Calculations with WC in SIESTA are used to find the biaxial strain in the (11-20) plane at which the volume per atom of SiC (wurtzite) equals 10.95 Å³ to within 0.02 Å³. Within this work, runs are possible at 0, +0.8, +1.6 and +2.4 % and at no other settings.

With +0.8 % as the first setting, the result is 10.67 Å³. It is known that stretching a crystal usually gives it more volume. With the present value too low, the next run therefore uses +1.6 %, which yields 10.81 Å³. A straight line through the last two runs reaches the target at about +2.40 %. The nearest available setting is +2.4 %, and it gives 10.96 Å³. Since this result is close enough to the target of 10.95 Å³, the search ends.